**Finding the biaxial strain in the (001) plane at which MgF2 (rutile) reaches a chosen mean nearest-neighbour distance**

For MgF2 (rutile), the question is what biaxial strain in the (001) plane gives a mean nearest-neighbour distance of 1.93 Å, within 0.01 Å. Runs at different settings were calculated in VASP with r2SCAN+D3(BJ). No settings other than -3, -2, -1 and 0 % can be used in the calculations.

The search starts at 0 %, where the result is 1.96 Å. Because stretching a crystal usually moves its atoms apart, and the value at this point is too high, it makes sense to move to -2 %. This run gave 1.93 Å. This meets the target of 1.93 Å within the tolerance, and the search ends.